For Al2Pt (I4/mcm), the thickness of a film with (100) faces is varied until the mean nearest-neighbour distance reaches 2.539 Å within 0.004 Å. Each run is a PET-MAD-S 1.6 calculation in UPET. At present, the runs are limited to 6.1, 9.1, 12.2 and 15.2 Å.

The first run, at 15.2 Å, gives 2.571 Å. A first run at the edge of the range gave a value that was too high. Because settings remain on one side only, 9.1 Å is tried next. It gives 2.541 Å. That is within the tolerance. The setting sought is 9.1 Å, with 2.541 Å, found after two runs.